**Target band gap: a search among crystals that contain sulfur**

Target: a band gap of 0.6 eV, within 0.1 eV, among 14 crystals that contain sulfur. Candidates are calculated sequentially with r2SCAN in VASP 6.6.1.

For reference, the table below lists the formation energy of every candidate, taken from earlier calculations.

| candidate | structure | formation energy (eV/atom) |
|---|---|---|
| RbAuH2S2 | Pm | -0.427 |
| Mg6WSO12 | R-3 | -2.507 |
| LuAlGa2S6 | R3 | -1.158 |
| Rb2Ni3S4 | Fmmm | -0.889 |
| VCu3Se2S2 | Cmm2 | -0.658 |
| TiSeS | I2_12_12_1 | -1.148 |
| Na3BSeS2 | C2/c | -1.086 |
| Li2GeS3 | Cmc2_1 | -1.053 |
| GeSnS4 | Cmmm | -0.162 |
| MnAlSbS | R3m | -0.616 |
| Mg2SO | P4/mmm | -1.958 |
| MgZn2SeS2 | I-4m2 | -1.149 |
| V2SiP2S2 | P-6m2 | -0.380 |
| Sn2TeS3 | C2 | -0.344 |

The search draws on a trend seen in earlier results for crystals that contain sulfur, where a higher formation energy mostly comes with a smaller band gap.

The first candidate is TiSeS, with a calculated band gap of 1.3 eV.

Since the value is too high, Rb2Ni3S4 is tried next because of its higher formation energy of -0.889 eV/atom. Its result is 1.0 eV.

The last two results, joined by a straight line, indicate a formation energy of around -0.544 eV/atom. The closest candidate still available is MnAlSbS (-0.616 eV/atom). Its result is 0.6 eV.

This crystal meets the target of 0.6 eV, which concludes the search after three runs.